A search is made among 12 single layers for an electron affinity of 3.8 eV, within 0.1 eV. One candidate at a time is calculated, with LAK in VASP. The crystal structures had been relaxed with a different method, r2SCAN+D3(BJ), before these calculations. The candidates and their band gap, taken from earlier calculations:

| candidate | band gap (eV) |
|---|---|
| Sn2Se3S | 1.4 |
| HfS2 | 1.9 |
| ZrHf4Se10 | 1.1 |
| Sb2Te2Se | 0.9 |
| InBr3 | 3.9 |
| Sb4Te5Se | 0.8 |
| MoS2 | 1.8 |
| ZrPtSn2Se8 | 0.8 |
| ZrSn3Se8 | 0.8 |
| BiIO | 2.1 |
| GaSe | 2.9 |
| SiP | 2.4 |

The choice was guided by earlier results for single layers: where the band gap is larger, the electron affinity is mostly smaller.

ZrHf4Se10 is calculated first. Its electron affinity comes out as 4.9 eV.

The value lies above the target. A larger band gap is therefore sought, and SiP, at 2.4 eV, gives 3.7 eV.

The crystal sought has been found.